## Picking out a crystal of wanted band gap from crystals that contain gallium

We search 12 crystals that contain gallium for one with a band gap of 0.374 eV, within 0.030 eV, computing candidates one by one with LDA in GPAW. Prior to these calculations, each structure was relaxed using r2SCAN+D3(BJ). The table below lists the mean atomic mass of each candidate, which is already known.

| candidate | structure | mean atomic mass (u) |
|---|---|---|
| Ga4Te2SeS | Cm | 81 |
| Ga2Se3 | P-3m1 | 75 |
| GaIn3Se3S | Cm | 85 |
| Ga2TeSe | P3m1 | 87 |
| Ga5InTe6 | Cm | 102 |
| Ga2In2TeSe3 | P3m1 | 92 |
| Ga4Hg4Se7S | P3m1 | 104 |
| GaInS2 | P3m1 | 62 |
| Ga4TeSe3 | P2/m | 80 |
| Ga6In2Te3Se5 | P3m1 | 89 |
| Ga5SbTe7Se2 | P3m1 | 101 |
| GaSe | R3m | 74 |

The choice is guided by earlier results for crystals that contain gallium: where the mean atomic mass is higher, the band gap is mostly smaller.

For GaInS2, the first candidate, the result is 0.817 eV. Too high. Moving to a higher mean atomic mass, we try Ga4Te2SeS (81 u) and get 0.484 eV. A linear estimate based on the last two results gives a mean atomic mass of about 87 u. Of the remaining crystals, Ga2TeSe is closest at 87 u, and its result is 0.399 eV. With this result, the crystal that was looked for is found after three runs.